Finding the biaxial strain in the (0001) plane that gives WN (wurtzite) the Fermi velocity we want

We now use VASP and SCAN to find out at what biaxial strain in the (0001) plane the Fermi velocity of WN (wurtzite) comes to 4.85 ×10⁵ m/s, allowing a tolerance of 0.03 ×10⁵ m/s. Only the following settings are available for the runs: -3.6, -2.4, -1.2 and 0 %.

Starting at −1.2 %, we obtain 4.37 ×10⁵ m/s.

The value is too low, but with only one run we do not yet know which direction to take. A second run at −3.6 % gives 4.85 ×10⁵ m/s. This lies within the tolerance, so the search is finished after two runs.